Matching a wanted Young's modulus across crystals that contain oxygen

Which of 9 crystals that contain oxygen has a Young's modulus of 251.8 GPa within 8.0 GPa? Young's modulus is calculated one candidate at a time with MACE-MPA-0 in MACE.

The formation energy of the candidates, from earlier calculations:

| candidate | structure | formation energy (eV/atom) |
|---|---|---|
| CsAlSO | Imma | -1.8962 |
| ZrHf3O8 | Cmmm | -3.6068 |
| KCuO | P4/mmm | -0.9557 |
| Zn3CdO4 | Cm | -1.4380 |
| Cd2Sb2O7 | Fd-3m | -1.5131 |
| Li4GeSn3N4O4 | P1 | -1.0517 |
| Li8SiSnO8 | Amm2 | -2.2134 |
| MgZrAl2O6 | P4/mmm | -2.7809 |
| Y2NbBiO7 | Imma | -2.8714 |

For crystals that contain oxygen, earlier results link a higher formation energy mostly to a lower Young's modulus. The choice of candidates follows this.

Candidate 1 is Cd2Sb2O7, with a Young's modulus of 203.3 GPa.

Since the result falls short, the next pick has a lower formation energy: CsAlSO at -1.8962 eV/atom, yielding 65.2 GPa.

Against the rule of thumb, the result for CsAlSO moved away from the target. Formation energy alone does not decide it. Search continues. Since the target is undershot, the next candidate is ZrHf3O8, whose formation energy is lower at -3.6068 eV/atom, and it returns 255.6 GPa.

Match found after three runs: this crystal meets 251.8 GPa within tolerance.